Calculations with WC in GPAW 26.7.0 are used to find a biaxial strain in the (110) plane for PbF2 (fluorite). At that setting, the in-plane stress should equal −1.8 GPa within 0.2 GPa. Runs are possible at -1.6, -0.8, +0.8 and +1.6 %, and at no other setting.

The first setting is −0.8 %. It gives −0.8 GPa.

The current value is too high. We recall that more stretching needs more tensile stress. This points to −1.6 % as the next setting, and the calculation gives −1.7 GPa.

That value falls within the tolerance, and the search stops here.